Question: at which biaxial strain in the (0001) plane does the minimum direct gap of GaIn3Se2S2 (P3m1) reach 1.67 eV, within 0.03 eV? Calculations with HSE06@PBE in GPAW are used to answer it. Before these calculations, all structures had been relaxed with PBE+D3(BJ). For this search, runs are limited to -3, -2, -1 and 0 %.

At -1 %, the first calculation yields 1.45 eV. Below target. To find the direction, the next run is made at -2 %, which gives 1.65 eV. With this result inside the tolerance of the target, the search is complete.